At which share of S replaced by Se does YS (rock salt) reach an entropy at 298 K of 36.32 J/(K·mol of atoms), within 0.30 J/(K·mol of atoms)? We answer this with PET-OMAD-S calculations in UPET 0.3.1. The available settings are 0, 25, 50, 75 and 100 %, and runs are limited to these.

We start at 75 % and obtain 34.51 J/(K·mol of atoms).

The value is below the target. With only one point, the direction is unclear, so we try 100 % and get 36.30 J/(K·mol of atoms). The target of 36.32 J/(K·mol of atoms) is thus met within the tolerance after two runs.